Effect of share of In replaced by Al on the band gap of In2O3 (R-3c)

Calculations with r2SCAN+rVV10, performed in VASP, are used to determine the share of In replaced by Al at which In2O3 (R-3c) attains a band gap of 1.8 eV, within 0.3 eV. Before these calculations, the structures had been relaxed with r2SCAN. The admissible settings for a run are limited to 0, 25, 50, 75 and 100 %.

At 25 %, the first run yields 2.4 eV. The value lies above the target. To establish the direction, a second run is made at 0 %, with the result 1.7 eV. As this is within the tolerance of the target value, no further runs were made. The search required two runs.